### Tuning the volume per atom of YSc2InN4 (I4/mmm) by strain along [110] under uniaxial stress

The volume per atom of YSc2InN4 (I4/mmm) is to reach 12.38 Å³, within 0.02 Å³, by a suitable choice of strain along [110] under uniaxial stress. Calculations with PET-MAD-S 1.6 in UPET find it. We may compute the crystal at -4.5, -3, -1.5 and 0 % and at no other setting.

Run 1, at 0 %, gives 12.58 Å³. With the value too high and given that stretching a crystal usually gives it more volume, the search moves to -1.5 %. Result: 12.47 Å³. By a straight line through the last two runs, the target lies at about -2.7 %. Running -3 %, the closest available, yields 12.37 Å³. This matches 12.38 Å³ within the tolerance, which ends the search.